Crystals of space group P-3m1: picking one by its maximum zone-centre phonon frequency without LO shift

Among 8 crystals of space group P-3m1, we want the one that reaches a maximum zone-centre phonon frequency without LO shift of 514 cm⁻¹, within 20 cm⁻¹. We compute the maximum zone-centre phonon frequency without LO shift with r2SCAN in the unnamed code, one crystal after another.

Here is the mean nearest-neighbour distance for each candidate, taken from earlier calculations.

```
candidate  mean nearest-neighbour distance (Å)
Al3Cu2                                  2.4571
Ti2RuC2N                                2.1291
Al2W4CN                                 2.3156
In3Cu2                                  2.7169
TiTaN2                                  2.1693
SrCd2Sb2                                2.9912
MgBe2P2                                 2.3002
Ga3Cu2                                  2.4653
```

Among crystals of space group P-3m1, a larger mean nearest-neighbour distance mostly goes with a lower maximum zone-centre phonon frequency without LO shift, judging by earlier results. That guides our choice here. Our first calculation, for In3Cu2, gives a maximum zone-centre phonon frequency without LO shift of 168 cm⁻¹. That lands too low. We choose MgBe2P2, which has a smaller mean nearest-neighbour distance of 2.3002 Å, and get 530 cm⁻¹. Here we find it: this is the crystal we are after.